We want to find the biaxial strain in the (001) plane at which ZrTiSe4 (P2/m) has a mean nearest-neighbour distance of 2.5751 Å, to within 0.0007 Å, using r2SCAN+D3(BJ) calculations in the unnamed plane-wave code. Calculations are available only at the following settings: -3, -2, -1 and 0 %.

A first calculation at 0 % yields 2.5894 Å.
The value so far is too high. Since stretching a crystal usually moves its atoms apart, the next setting to try is −2 %, which gives 2.5799 Å.
The last two runs, joined by a straight line, suggest about −3.0 %. We therefore try −3 %, the nearest available setting, which gives 2.5751 Å.
This is within the tolerance, so the search ends here after three runs.